### Biaxial strain in the (010) plane as a route to a target mean nearest-neighbour distance in Na2CaSnO4 (C2/m)

Which biaxial strain in the (010) plane gives Na2CaSnO4 (C2/m) a mean nearest-neighbour distance of 2.1919 Å, within 0.0010 Å, is determined here by calculations with PBEsol in VASP 6.6.1. Runs could be performed at -1.6, -0.8, 0, +0.8 and +1.6 % and at no other settings.

Starting at 0 %, the value obtained is 2.1978 Å. The value so far was too high. Since stretching a crystal usually moves its atoms apart, the next run moved to -1.6 %, which gave 2.1866 Å. A straight line through the last two runs reaches the target at about -0.84 %. The nearest available setting is -0.8 %, which gives 2.1925 Å. That result is within the tolerance, and no further runs were needed.